### Tuning the volume per atom of Sr2NbRuO6 (I4/m) by biaxial strain in the (001) plane

Looking for the biaxial strain in the (001) plane that gives Sr2NbRuO6 (I4/m) a volume per atom of 12.66 Å³ (within 0.01 Å³). Using PBE in VASP. We can compute at -1.5, -1, -0.5 and 0 % and at no other settings.

Initial setting -0.5 %. Got 12.74 Å³. The result is too high. From physics, stretching a crystal usually gives it more volume. So the search goes to -1 %. It gives 12.66 Å³. That is within the tolerance. We stop here.